Which strain along [0001] under uniaxial stress brings the uniaxial stress of HfTi2V2N5 (R-3m) to -5.9 GPa? We accept results within 0.6 GPa. Each run is done with VASP at the PBEsol level. Runs can be done at -1.6, -0.8, +0.8 and +1.6 % and nowhere else. Any answer has to come from one of these settings.

We start at +1.6 %. The result is 5.8 GPa.

So far the result is too high. From physics, more stretching needs more tensile stress. The next setting is chosen on the side this points to. -0.8 % gives -2.9 GPa.

A straight line through the last two runs reaches the target at about -1.63 %. The nearest available setting is -1.6 %, which gives -5.8 GPa.

This matches -5.9 GPa within the tolerance. No further runs are needed.

The table below lists every run described above, in the order it was made.

| strain (%) | uniaxial stress (GPa) |
|---|---|
| 1.6 | 5.8 |
| -0.8 | -2.9 |
| -1.6 | -5.8 |